## A crystal with a chosen maximum gap near the Fermi level among nitrogen-doped crystals

You wanted to know which of the 12 nitrogen-doped crystals has a maximum gap near the Fermi level of 1.13 eV, within 0.07 eV. Since the maximum gap near the Fermi level has to be calculated for one candidate at a time, I ran them one after another with PBEsol in the unnamed code.

Each candidate's change in volume per atom was already available from earlier calculations, and the table below lists them.

```
candidate   crystal structure                                                                defect  change in volume (%)
ZrTi3O8                    P2                                             N-doped, cell of 24 atoms                   1.0
K2TaSbO6                Fm-3m                                             N-doped, cell of 40 atoms                   0.6
K2PtC2                  P-3m1                                             N-doped, cell of 30 atoms                   0.2
SrTiO3       cubic perovskite                                             N-doped, cell of 40 atoms                   0.5
MgO                 rock salt                                             N-doped, cell of 32 atoms                   1.0
SrCu2S2                I4/mmm                                             N-doped, cell of 25 atoms                  -2.2
La2O3                    C2/m  N-doped, −4.5% biaxial strain in the (11-20) plane, cell of 25 atoms                   0.7
ZrTiO4                 Pmc2_1                                             N-doped, cell of 24 atoms                   0.8
TiSiC2                   P3m1                                             N-doped, cell of 48 atoms                  -0.5
Sr2MgB2S6                C2/m                                             N-doped, cell of 33 atoms                  -0.9
Sc2AlGaO6                  Cm                                             N-doped, cell of 40 atoms                   0.6
Al2Ga2As3P              P-4m2                                             N-doped, cell of 32 atoms                  -4.1
```

In earlier results for nitrogen-doped crystals, the ones with a larger change in volume per atom mostly have a larger maximum gap near the Fermi level too, so I picked candidates with that in mind. The search began with N-doped MgO, at 3.90 eV. This was too high, which called for a smaller change in volume per atom. I chose N-doped Al2Ga2As3P at -4.1 %, and the result was 0.37 eV. To bring the value up, the next candidate needed a larger change in volume per atom, so I took N-doped Sr2MgB2S6 (-0.9 %), which gave 1.05 eV. On a straight line through the previous two points the target falls at a change in volume per atom of about -0.5 %. Taking the nearest candidate left, N-doped TiSiC2 (-0.5 %), gave 1.10 eV. This is therefore the crystal the search was meant to find, reached after four runs.